Which strain along [110] under uniaxial stress gives KNiF3 (cubic perovskite) the uniaxial stress I want

This page records a search for the strain along [110] under uniaxial stress that brings the uniaxial stress of KNiF3 (cubic perovskite) to 2.1 GPa (tolerance 0.2 GPa), using PET-OMat-S in UPET. I have -2.4, -1.2, +1.2 and +2.4 % to choose from when setting up runs, and nothing in between.

Starting at +1.2 %, I get 1.1 GPa. The result so far is too low. Since more stretching needs more tensile stress, I moved to +2.4 %, which gives 2.2 GPa. That is within the tolerance, so the search ends here. If I interpolate between runs, the setting for exactly 2.1 GPa is about +2.29 %.